This section looks for the pressure at which the minimum direct gap of AlGaIn2O6 (R3) is 4.16 eV, within 0.02 eV. All runs use HSE06@PBE in GPAW 26.7.0. All calculations start from structures relaxed with PBEsol. The accessible settings are limited to 0, 2, 4, 6 and 8 GPa, and no intermediate values can be run.

The search starts at 0 GPa, which gives 3.92 eV.

With the first run at the end of the available range and its result too low, all remaining candidates lie on one side. 4 GPa is tried next and gives 4.09 eV.

A straight line through the last two runs reaches the target at about 5.6 GPa. The nearest available setting is 6 GPa, which gives 4.17 eV.

That result lies within the tolerance, so the search stops here after three runs.